## Tuning the mean nearest-neighbour distance of Ba3SrNb2O9 (P6_3/mmc) through the biaxial strain in the (0001) plane

The aim of this part of the work was to locate the biaxial strain in the (0001) plane for which the mean nearest-neighbour distance of Ba3SrNb2O9 (P6_3/mmc) equals 2.1625 Å within a tolerance of 0.0007 Å. The calculations were carried out with r2SCAN in VASP. Since runs are possible only at 0, +1, +2 and +3 %, the answer is restricted to these values.

We began at 0 %, where the calculation yields 2.1585 Å.

It is known that stretching a crystal usually moves its atoms apart. As the current result was too low, this pointed to +2 % as the next setting, and the run there gave 2.1678 Å.

A straight line through the last two results reaches the target at about +0.9 %. The nearest available setting is +1 %, which gives 2.1629 Å.

This value lies within the tolerance, so the search was complete after three runs.